Suppose we want the volume per atom of MgO (rock salt) to be 9.521 Å³, within 0.030 Å³. At which biaxial strain in the (111) plane does this happen? We find out through calculations with rigid-ion Morse, run in LAMMPS. Only -2.4, -1.2, 0, +1.2 and +2.4 % are available as settings for the runs, and any answer must be chosen from among them.

A first run at +2.4 % gives us 9.839 Å³. Since the result so far is too high and since stretching a crystal usually gives it more volume, the sensible next step is +1.2 %. Running it gives 9.685 Å³. A straight line through the last two runs reaches the target at about −0.1 %. The nearest setting available is 0 %, and it gives 9.530 Å³. This is close enough to 9.521 Å³ to count as a match, so no further runs are needed. In total we made three runs.